# Finding the share of Hg replaced by Cd that gives ZnHgTeSe (P3m1) a chosen volume per atom

We want to know at which share of Hg replaced by Cd the volume per atom of ZnHgTeSe (P3m1) comes to 27.258 Å³, allowing a deviation of 0.009 Å³. Calculations with PET-OMAD-S+D3(BJ) in UPET 0.3.1 give the answer. Calculations are available at 0, 33.3, 66.7 and 100 % and at no other settings.

We start at 66.7 %. This gives 27.128 Å³. That is too low. To find out which way to move, a second run at 0 % is needed. It gives 27.257 Å³. With this result close enough to 27.258 Å³, the search ends after two runs.